We search for the biaxial strain in the (0001) plane that brings the in-plane stress of HfTi2V2N5 (R3m) to 7.3 GPa ± 0.7 GPa. All runs use SevenNet-l3i5 in SevenNet. Runs are possible only at -1.6, -0.8, +0.8 and +1.6 %.

We start at −1.6 %. The result is −6.9 GPa. The current result is too low. It is known that more stretching needs more tensile stress. This points to −0.8 %, which gives −3.6 GPa. From a straight line through the last two points, the target lies at about +1.84 %. The run at +1.6 % gives 7.2 GPa. The value 7.2 GPa at +1.6 % meets the target of 7.3 GPa. This took three runs.

The table below lists all runs in the order they were made.

<table>
<tr><th>strain (%)</th><th>in-plane stress (GPa)</th></tr>
<tr><td>−1.6</td><td>−6.9</td></tr>
<tr><td>−0.8</td><td>−3.6</td></tr>
<tr><td>1.6</td><td>7.2</td></tr>
</table>